Using PET-MAD-S 1.6 in UPET, we calculate the density of 14 crystals that contain arsenic one by one until a value of 7.026 g/cm³, within 0.200 g/cm³, is found.

The mean atomic mass of each candidate is already known and is listed below.

| candidate | structure | mean atomic mass (u) |
|---|---|---|
| RuAs4 | P2_1/c | 80 |
| In10Sb3As6P | P1 | 100 |
| In3Sb2As | P3m1 | 110 |
| KSr2AsBr2 | P-6m2 | 75 |
| Al2Ga2AsN3 | Cm | 39 |
| In4SbAsP2 | Pmm2 | 90 |
| AlNiPtAs | Pmn2_1 | 89 |
| AlGa2In3AsN5 | P3m1 | 55 |
| InBAsP | Pmn2_1 | 58 |
| BeGeAs2 | P3m1 | 58 |
| TaAs | WC type | 128 |
| Al4Ga2In2As5N3 | Pm | 56 |
| AlIn4As2P3 | R3m | 73 |
| ZnGaHgAs2 | P2/m | 97 |

Earlier results for crystals that contain arsenic show a tendency for the density to be higher when the mean atomic mass is higher. This is used to guide the selection. The first candidate is ZnGaHgAs2, with a density of 7.639 g/cm³. The value exceeds the target, so we turn to a lower mean atomic mass and calculate AlNiPtAs (89 u), which yields 10.008 g/cm³. The result for AlNiPtAs moved away from the target, against the rule of thumb, so the mean atomic mass is not all that counts. The search continues. With the result above the target, we continue with InBAsP, whose mean atomic mass is lower at 58 u. It gives 5.099 g/cm³. A linear estimate from the last two results places the target near a mean atomic mass of 70 u. The closest remaining candidate is AlIn4As2P3 (73 u), which yields 4.717 g/cm³. Contrary to the rule of thumb, AlIn4As2P3 takes the result further from the target. The mean atomic mass evidently does not decide alone, and we continue. Since the result is too low, the next candidate should have a higher mean atomic mass. We choose RuAs4, with 80 u, and obtain 7.035 g/cm³. This crystal matches the target of 7.026 g/cm³ within the tolerance and is the one that was looked for.